At which strain along [010] under uniaxial stress does Si5GeN8 (Pm) reach a maximum zone-centre phonon frequency without LO shift of 1029 cm⁻¹, within 2 cm⁻¹? We answer this with PBE calculations in the unnamed plane-wave code. Only the settings -1.5, 0, +1.5 and +3 % are available for runs.

First, at 0 %: 1017 cm⁻¹. That is too low, and one run does not show which way to go, so a second run follows at +1.5 %. It gives 1006 cm⁻¹.

Linearly, the last two runs point to about -1.6 %. Running at -1.5 %, the nearest available, yields 1028 cm⁻¹. That is close enough to the target of 1029 cm⁻¹, and the search stops here.

Each of the runs just described is listed below, in the order in which it was made.

| strain (%) | max. phonon at Γ, no LO shift (cm⁻¹) |
|---|---|
| 0 | 1017 |
| 1.5 | 1006 |
| -1.5 | 1028 |